Using VASP 6.6.1 and HSE06, the electron affinity is calculated for candidates from a set of 9 films that contain scandium, one at a time, until a value within 0.1 eV of 3.3 eV is found. Structures used in these calculations had been relaxed with LDA. The band gap of each candidate, known from earlier calculations, is listed below.

| candidate | crystal structure | film | band gap (eV) |
|---|---|---|---|
| ScIn3Te2Se2(100) | – | 8 Å, Se at the surface | 1.22 |
| ScAlN2(11-20) | P-6m2 | 5.2 Å | 2.00 |
| ScInN2(110) | P4/mmm | 6.8 Å | 0.76 |
| YScAlN3(11-20) | P3m1 | 9.5 Å | 1.98 |
| ScIn3Te2S2(100) | – | 8 Å, S at the surface | 1.29 |
| Sc2GeTe2Se2(100) | Imm2 | 5.6 Å | 1.11 |
| ScInCu2O4(11-20) | P-3m1 | 8.1 Å | 1.68 |
| Sc2AlN3(001) | Cmcm | 8.7 Å | 1.80 |
| ScIn3Te4(100) | I-42m | 12.4 Å | 0.73 |

Earlier results for films that contain scandium show that those with a larger band gap mostly have a smaller electron affinity. This guides the choice of candidates.

1. For ScIn3Te2S2(100), the first crystal calculated, the electron affinity comes out as 4.6 eV.
2. Above target. Selecting a larger band gap: Sc2AlN3(001), band gap 1.80 eV, result 2.3 eV.
3. From a linear estimate, the target corresponds to a band gap near 1.58 eV. ScInCu2O4(11-20), with 1.68 eV, is the nearest remaining choice and gives 3.2 eV.

The search is complete: the crystal sought has been identified after three runs.